### Determination of the biaxial strain in the (001) plane at which SiSn3O8 (C2/m) attains a specified density

The biaxial strain in the (001) plane at which the density of SiSn3O8 (C2/m) reaches 6.50 g/cm³, within 0.01 g/cm³, is sought. It is determined by calculations with PBEsol in VASP. Calculations are available only at the settings -1, -0.5, 0, +0.5 and +1 %.

At +1 %, a value of 6.39 g/cm³ is obtained. A value that is too low has been obtained up to this point. Given that stretching a crystal usually lowers its density, the next run is made at +0.5 %. The result is 6.42 g/cm³.

A linear estimate from the last two results places the target near −0.83 %. The closest setting available is −1 %, which yields 6.50 g/cm³. With this result inside the tolerance, the search is complete after three runs.